Problem: which of 12 sheets that contain sulfur has a minimum direct gap of 0.6 eV, within 0.1 eV? I calculate the minimum direct gap with PBE+D3(BJ) in GPAW, one candidate at a time.

For each candidate I already know the mean nearest-neighbour distance from earlier calculations:

| candidate | form | mean nearest-neighbour distance (Å) |
|---|---|---|
| ZrHf3S8 | 2 layers | 2.544 |
| AlInS3 | 2 layers | 2.398 |
| MoS2 | parallel, S over a hollow | 2.401 |
| GaSbSe2S | turned 180°, Se over Sb | 2.625 |
| GeS2 | 2 layers | 2.253 |
| ZrHf3Se4S4 | single layer | 2.590 |
| Sn2Se3S | 3 layers | 2.662 |
| Bi2Te2S | parallel, Te over S | 3.006 |
| WS3 | single layer | 2.212 |
| WS2 | parallel, S over W | 2.409 |
| ZrHf4S10 | single layer | 2.547 |
| ZrSeS | parallel, Se over Se | 2.598 |

I choose using a trend from earlier results for sheets that contain sulfur: where the mean nearest-neighbour distance is larger, the minimum direct gap is mostly smaller.

The first candidate is ZrHf4S10. Its minimum direct gap is 1.2 eV.

The value is too high, so the next candidate is Bi2Te2S, with a larger mean nearest-neighbour distance of 3.006 Å. It yields 0.6 eV.

The result is within the tolerance, so this is the crystal I wanted.